We calculate the mean nearest-neighbour distance of 12 crystals of four elements one by one with AM05 in SIESTA 5.4.2 until one lands within 0.030 Å of 2.087 Å. Below, the table shows the mean atomic mass already available for all candidates.

| candidate | mean atomic mass (u) |
|---|---|
| BaAl2SnO6 (P4/mmm) | 40.60 |
| TiSnPb2O6 (I4mm) | 67.70 |
| Al2Ni2CuAg (Amm2) | 57.13 |
| Mg3Hg3Se5S (Cm) | 91.80 |
| ZnBe3SeO3 (Pm) | 27.42 |
| CsPbIF2 (P4/mmm) | 101.00 |
| BaSrTi2O6 (Cm) | 41.67 |
| Li2BiSbO6 (R3) | 44.06 |
| AlGaIn2Sb4 (P-42m) | 101.67 |
| TiAlBi2O6 (Amm2) | 58.88 |
| InCuSeS (I2_12_12_1) | 72.35 |
| AlGaInAs3 (P3m1) | 72.72 |

Earlier results show a trend within crystals of four elements. A higher mean atomic mass mostly comes with a larger mean nearest-neighbour distance, which points to the next candidate.

1. The first calculation, for AlGaIn2Sb4, returns a mean nearest-neighbour distance of 2.727 Å.
2. The result exceeds the target. We move to a lower mean atomic mass and take TiAlBi2O6 (58.88 u), which yields 2.005 Å.
3. The straight line through the two latest results hits the target near a mean atomic mass of 63.74 u. TiSnPb2O6, at 67.70 u, is the nearest remaining choice and returns 2.091 Å.

That result matches the target within the tolerance, and this crystal is the one the search looks for.